Target: a density of 5.492 g/cm³, with a tolerance of 0.090 g/cm³. Candidates: 10 crystals of space group C2. Each is calculated in turn with SevenNet-0 in SevenNet.

Below, each candidate appears with its mean atomic mass, which is already known.

```
candidate	mean atomic mass (u)
Si2GeSnO8	31.29
Si3PbO8	34.95
HfSi2O6	36.74
Si5SnC6	27.60
Zn2Sn2SbAs3	89.34
Hf3Si3N8	52.27
Zr2Si3Ge	56.56
Sc5Zr3Si8	45.20
KCrAs2O7	32.08
Ga2In4As5P	83.69
```

We choose candidates with one rule in mind: in earlier results for crystals of space group C2, those with a higher mean atomic mass mostly had a higher density. We start with Si3PbO8. Its density comes out as 3.588 g/cm³. Because the result is too low, Zr2Si3Ge is calculated next. Its mean atomic mass of 56.56 u is higher, and it yields 5.524 g/cm³. The result is close enough to 5.492 g/cm³, so we have found the crystal we were after.